### Which biaxial strain in the (11-20) plane gives In3Ni2 (P-3m1) the wanted maximum zone-centre phonon frequency without LO shift

For In3Ni2 (P-3m1), the biaxial strain in the (11-20) plane is changed until the maximum zone-centre phonon frequency without LO shift comes to 229.4 cm⁻¹, within 1.0 cm⁻¹. Method: PET-OMAD-S. Program: UPET 0.3.1. Runs are available only at -1, 0, +1 and +2 %.

Starting at 0 % gives 215.1 cm⁻¹. This is below the target. To find the direction, a second run is made at +1 %. It gives 204.8 cm⁻¹. The last two runs, joined by a straight line, point to about -1.4 %. The closest available setting is -1 %, which gives 228.9 cm⁻¹. This meets the target of 229.4 cm⁻¹. No further runs.